The question here is at which biaxial strain in the (001) plane the density of Nd2Ir2O7 (Fd-3m) reaches 9.12 g/cm³, within 0.02 g/cm³. I answered it with PBE calculations in VASP 6.6.1. I should say that runs are possible at 0, +1.5, +3 and +4.5 % and at nothing in between.

Starting at 0 %, the result was 9.24 g/cm³.

Up to now the value is too high. It is known that stretching a crystal usually lowers its density. Following that, the search moves on to +3 %, where the result is 8.97 g/cm³.

A linear estimate from the last two runs gives about +1.3 %. The next run was therefore at +1.5 %, the nearest available setting, with a result of 9.11 g/cm³.

This result is close enough to 9.12 g/cm³, so no further runs are needed. The search took three runs in total.